Finding the biaxial strain in the (0001) plane at which K2GeF6 (P-3m1) reaches a set maximum zone-centre phonon frequency without LO shift

Using PBEsol in VASP, I search for the biaxial strain in the (0001) plane that gives K2GeF6 (P-3m1) a maximum zone-centre phonon frequency without LO shift of 575.6 cm⁻¹, with a tolerance of 0.5 cm⁻¹. The workflow only runs at a fixed set of settings, so I can choose among -1.2, 0, +1.2 and +2.4 % and no other values.

The run at 0 % comes first and gives 582.6 cm⁻¹. Since the result is too high and one point does not show the direction, I add a run at +1.2 %. It yields 579.2 cm⁻¹.

From the last two runs, a linear estimate gives roughly +2.5 %. I use +2.4 %, as close as the settings allow, and get 575.4 cm⁻¹. The value is within the tolerance, which completes the search in three runs.